The question in this section is which of 12 crystals that contain magnesium has a transverse speed of sound of 2.03 km/s, to within 0.07 km/s. The transverse speed of sound was calculated one candidate at a time with r2SCAN+D3(BJ)-ATM in the unnamed plane-wave code.

The following table shows the volume per atom of each candidate, which was obtained in earlier calculations.

| candidate | volume per atom (Å³) |
|---|---|
| MgZn3Cd2O6 (P31m) | 13.07 |
| MgZn3Sn2O8 (R-3m) | 11.38 |
| Mg3ZnCd2Se3S3 (P31m) | 24.38 |
| MgZnAl4O8 (F-43m) | 9.37 |
| Mg3ZnSn2O8 (R-3m) | 11.24 |
| MgCdSeS (P3m1) | 25.40 |
| MgZnSnO4 (Imma) | 11.31 |
| Mg2Zn3CdO6 (P31m) | 12.34 |
| MgZnSeS (P3m1) | 22.52 |
| Mg2SeS (P-4m2) | 24.12 |
| Mg3Zn2CdSe3S3 (P31m) | 23.41 |
| Mg2SnO4 (spinel) | 11.17 |

In earlier results for crystals that contain magnesium, the volume per atom and the transverse speed of sound mostly move in opposite directions, with a larger volume per atom going with a lower transverse speed of sound, and this guided the choice. First, MgZnAl4O8 was calculated, and the result is 5.14 km/s. Since the result is too high, I moved to MgCdSeS, whose volume per atom is larger at 25.40 Å³, and this gives 2.05 km/s. This is close enough to 2.03 km/s to meet the tolerance, so this crystal is the one that was wanted.